Finding the pressure that gives Zr2HfSiC4 (P3m1) the wanted density

To find out at which pressure the density of Zr2HfSiC4 (P3m1) equals 6.129 g/cm³ within 0.020 g/cm³, a series of r2SCAN runs was made in VASP. Runs exist for 0, 2.5, 5 and 10 GPa and for no other settings.

The first run, at 2.5 GPa, gives 6.215 g/cm³. The value so far is too high. Since pressure raises the density, the next setting to try is 0 GPa, which gives 6.119 g/cm³. This lands within the tolerance around the target of 6.129 g/cm³, so no further runs are needed. Between the runs, an interpolated estimate for exactly 6.129 g/cm³ is about 0.26 GPa.